The aim is to find the share of Al replaced by Ga that brings the density of Al3InO6 (R3) to 5.7 g/cm³, to within 0.1 g/cm³. Each run is a calculation with r2SCAN in the unnamed code. Calculations are available only at 0, 33.3, 66.7 and 100 %.

The search begins at 66.7 %, which gives 6.2 g/cm³. The result lies above the target. Since one run cannot show the direction, a second one is made at 0 %. It yields 5.1 g/cm³. The last two runs, joined by a straight line, point to about 36 %. The nearest setting on offer is 33.3 %. It gives 5.8 g/cm³. That is close enough to the target of 5.7 g/cm³, and the search stops here.